**The transverse strain of In2O3 (C2/m) as a function of strain along [001] under uniaxial stress: work so far**

We want to find the strain along [001] under uniaxial stress at which the transverse strain of In2O3 (C2/m) comes to -0.369 %, to within 0.040 %, using PET-MAD-S 1.6+D3(BJ) calculations in UPET. The setup allows runs at -1, -0.5, +0.5 and +1 % only, and nothing in between.

A first run at -1 % yields 0.362 %. Our current value was too high. Physics helps here: a crystal that is stretched in one direction usually shrinks across it. That fixes the side of the next setting, -0.5 %, and the run there gave 0.173 %. The last two runs define a straight line that crosses the target at about +0.93 %. At +1 %, the closest setting we can use, the result is -0.362 %. This result is inside the tolerance, so the search is complete.

The runs described so far are summarised below, in the order in which we made them.

| strain (%) | transverse strain (%) |
|---|---|
| -1 | 0.362 |
| -0.5 | 0.173 |
| 1 | -0.362 |